## Setting the band gap of HfSeS (P3m1) by biaxial strain in the (0001) plane

The aim is the biaxial strain in the (0001) plane at which the band gap of HfSeS (P3m1) comes to 0.94 eV, within 0.01 eV. The runs use r2SCAN in GPAW. The geometries used here were relaxed with PBE+D3(BJ) in an earlier step. Calculations are available only at -0.5, 0, +0.5 and +1 %.

The search starts at 0 %, which gives 0.86 eV.

This is too low, and a single run does not show which way to go. A second run at +0.5 % gives 0.94 eV.

That result meets the target of 0.94 eV within the tolerance. The search stops after two runs.